Finding the biaxial strain in the (001) plane that gives ZrTi3Si4 (Pm) a chosen volume per atom

We want to know at which biaxial strain in the (001) plane the volume per atom of ZrTi3Si4 (Pm) comes to 15.434 Å³, allowing a deviation of 0.020 Å³. Calculations with r2SCAN in VASP give the answer. The set of allowed settings is limited to -1, -0.5, 0, +0.5 and +1 %.

We start at 0 %. This gives 15.539 Å³. We know that stretching a crystal usually gives it more volume. With the current value too high, this points to −1 % as the next setting, which gives 15.359 Å³.

A straight line through the last two runs reaches the target at about −0.58 %. The nearest available setting is −0.5 %, which gives 15.447 Å³. That is close enough to 15.434 Å³, and no further runs are needed.

The following table shows each of the runs described above, in chronological order.

```
strain (%)  volume per atom (Å³)
0                         15.539
−1                        15.359
−0.5                      15.447
```